Using PBE+D3(BJ) in VASP 6.6.1, we looked for the strain along [11-20] under uniaxial stress at which the minimum direct gap of SnSe2 (CdI2 type) equals 0.654 eV to within 0.007 eV. The calculations can only be carried out at 0, +0.5, +1 and +1.5 %, so the answer has to come from among these settings.

At +1 %, the first calculation yields 0.719 eV. The value is too high, and one run cannot show which direction helps, so we add a run at +0.5 %, giving 0.756 eV. Drawing a straight line through the last two results puts the target near +1.88 %, so we run at +1.5 %, the closest setting available, and get 0.656 eV. This meets the tolerance, and the search is finished.